At which biaxial strain in the (010) plane does the strain normal to the plane of LiGaAsCl (I2_12_12_1) reach -1.13 %, within 0.20 %? Calculations with PBE in the unnamed code answer this. Values are available at -2, -1, +1 and +2 %. Other settings have no entries.

We start at +1 %. This gives -0.80 %.
The current value is too high. The next setting is +2 %, because a crystal that is stretched in a plane usually gets thinner across it. The result is -1.62 %.
The search ends without a match. The target, -1.13 %, falls between the results for +1 % and +2 %. These are neighbouring settings, but neither is close enough. +1 % comes closest, at -0.80 %. Linear interpolation puts the target near +1.4 %.